## Selection from films that contain aluminium on the basis of electron affinity

Which of 9 films that contain aluminium has an electron affinity of 2.826 eV, within 0.070 eV, was determined by calculating the electron affinity of the candidates one by one with revTPSS in VASP. The crystal structures had been relaxed beforehand with PBEsol.

Values of the band gap are available from earlier calculations for all candidates and are collected in the following table.

```
candidate         crystal structure    film  band gap (eV)
AlGaInSb3(11-20)               P3m1   8.9 Å          0.707
Al2AsP(11-20)                   R3m  13.8 Å          0.896
TaAlO4(100)                    C2/m  11.6 Å          4.059
LiAlO2(001)                P4_12_12  11.0 Å          4.032
AlBP2(11-20)                    R3m   7.0 Å          0.861
AlIn2N3(010)                   Imm2  10.2 Å          0.687
Al2InAsP2(11-20)               P3m1   8.0 Å          1.241
Al2InAs2P(100)                I-4m2   8.1 Å          0.991
AlN(10-10)                 wurtzite   8.1 Å          2.703
```

Among films that contain aluminium, a larger band gap has been found in earlier results to go mostly with a smaller electron affinity, and the selection was guided accordingly.

The first candidate was AlIn2N3(010), for which an electron affinity of 4.337 eV was obtained.

A crystal with a larger band gap was required, since the result was too high. For AlN(10-10), with 2.703 eV, the calculation yielded 2.940 eV.

The result lay above the target. Accordingly, a candidate with a larger band gap was selected, namely LiAlO2(001) (4.032 eV), which gave 2.284 eV.

The search was ended without a match after three runs. From the results obtained and the rule used to guide the search, the wanted crystal would be expected to have a band gap between 2.703 eV and 4.032 eV, but none of the untried candidates falls within this interval. The closest value was found for AlN(10-10), at 2.940 eV.